### Finding the share of Nb replaced by V at which TaNbN2 (P321) reaches the wanted density

Using PBEsol in VASP, we search for the share of Nb replaced by V at which the density of TaNbN2 (P321) equals 11.2 g/cm³ within 0.1 g/cm³. Only the settings 0, 33.3, 66.7 and 100 % are available for runs.

At 33.3 %, the first run gives 10.9 g/cm³.

Too low. One point gives no direction, so the second run is at 0 %, giving 11.2 g/cm³.

This is close enough to the target, and the search ends after two runs.